To find which of 13 films with (110) faces reaches a surface energy of 3.15 J/m² (within 0.10 J/m²), I ran LDA in VASP 6.6.1 on one candidate after another.

I collected the mean nearest-neighbour distance of the candidates from earlier calculations in this table:

```
candidate     crystal structure    film  mean nearest-neighbour distance (Å)
LaLuN2(110)              P4/mmm   9.9 Å                                 2.31
TiAu4(110)                 I4/m   4.5 Å                                 2.69
TiO2(110)              I4_1/amd   6.6 Å                                 1.83
Al2CuAg(110)               P4mm   6.0 Å                                 2.60
CeTe(110)             CsCl type  10.6 Å                                 3.20
CsCl(110)             CsCl type  14.0 Å                                 3.41
LaMgSi(110)              I4_1md   6.1 Å                                 2.74
HfC(110)              rock salt   6.5 Å                                 2.15
Na3Pb2(110)                C2/m  10.1 Å                                 3.16
RhSb3(110)                 Im-3   9.8 Å                                 2.55
RuGe(110)             CsCl type  17.0 Å                                 2.54
GaIr(110)             CsCl type  10.8 Å                                 2.54
ZrN(110)              rock salt   8.0 Å                                 2.17
```

In earlier results for films with (110) faces, the ones with a larger mean nearest-neighbour distance mostly had a lower surface energy, which is what I used here. For HfC(110), my first candidate, the surface energy is 3.98 J/m². This is too high, so a crystal with a larger mean nearest-neighbour distance is next: RuGe(110), with 2.54 Å. It gives 1.63 J/m². Fitting a straight line to the last two results, the target should be at a mean nearest-neighbour distance of roughly 2.29 Å. The closest remaining candidate is LaLuN2(110) (2.31 Å), which gives 0.57 J/m². That result for LaLuN2(110) goes against the trend, so the mean nearest-neighbour distance alone doesn't decide it. I continued from this point. To bring the value up, ZrN(110) is chosen for its smaller mean nearest-neighbour distance (2.17 Å). Result: 3.14 J/m². So this crystal is the answer, after four runs.